At which biaxial strain in the (001) plane does the density of Nb2Pb2O7 (Fd-3m) reach 7.568 g/cm³, within 0.010 g/cm³? Calculations with PBE in VASP 6.6.1 answer this. Calculations can be done for -2.4, -1.6, -0.8 and 0 % and for no other setting.

The search begins with a run at 0 %, which gives 7.499 g/cm³. So far the result is too low. Since stretching a crystal usually lowers its density, the next run uses -0.8 %. The result is 7.567 g/cm³. This is close enough to the target of 7.568 g/cm³. The search is complete.